This page records a search among 13 crystals of space group P-4m2 for a density of 11.0 g/cm³, with a tolerance of 0.3 g/cm³. Each candidate is calculated in turn with PBEsol in VASP.

For every candidate, the mean atomic mass is known in advance and is listed below.

| candidate | mean atomic mass (u) |
|---|---|
| LuMgAl3In3 | 78.09 |
| HfTaC2 | 95.87 |
| Li3MgAl4 | 19.13 |
| TiSiC2 | 24.99 |
| La2CuIrSb4 | 127.58 |
| RbVCuN2 | 45.59 |
| Si4GeC3 | 27.63 |
| ZnCd3S4 | 66.36 |
| GaAs3N4 | 43.81 |
| FeCo2Ni4Pt | 75.45 |
| MgCdTe2 | 97.98 |
| Ca4Te3Se | 77.76 |
| Fe3Co2Pt7 | 137.58 |

Earlier results for crystals of space group P-4m2 show that those with a higher mean atomic mass mostly have a higher density, which guides the choice.

1. The search begins with GaAs3N4, giving 5.3 g/cm³.
2. This is below the target, so we move to a crystal with a higher mean atomic mass, namely HfTaC2 (95.87 u), which gives 10.9 g/cm³.

That makes this the crystal we were after, and the search is complete.